Our task is to find, among 11 crystals of space group P-3m1, a crystal with a mean nearest-neighbour distance of 2.1495 Å, within 0.0200 Å. Each candidate gets its own PBEsol calculation in VASP.

The table gives the mean atomic mass of each candidate, which we know from the start:

| candidate | mean atomic mass (u) |
|---|---|
| V7WN8 | 40.78 |
| ScAl2Ni3 | 45.83 |
| LaScIn2O6 | 50.95 |
| RuRe | 143.64 |
| Sn3SeS2 | 83.20 |
| K3NaTe2O8 | 37.39 |
| Zr4Nb2CN5 | 52.73 |
| GaNi9Ge2 | 61.93 |
| CuRu2 | 88.56 |
| GaCu2BiO4 | 58.72 |
| Nd2SeO2 | 79.89 |

For crystals of space group P-3m1, earlier results tell us something useful: when the mean atomic mass is higher, the mean nearest-neighbour distance is mostly larger too. So we let the mean atomic mass steer the search.

1. We try V7WN8 first and find 2.0550 Å.
2. That is too low, so we pick a crystal with a higher mean atomic mass: LaScIn2O6, at 50.95 u, which gives 2.1461 Å.

Here we find it: this is the crystal we are after.